Here's a search for the pressure at which LuAuSn (half-Heusler) has a maximum zone-centre phonon frequency without LO shift of 138.2 cm⁻¹ (tolerance 0.4 cm⁻¹). All runs are PBE, done in GPAW. Runs are limited to 0, 1, 2 and 3 GPa, and no other settings are available.

Starting at 0 GPa, the result is 135.2 cm⁻¹. Since the first run used an extreme setting and its value was too low, the search can only move one way from there. The next run, with 1 GPa, gave 138.2 cm⁻¹. That sits within the tolerance of the target, so no further runs are needed. Total: two runs.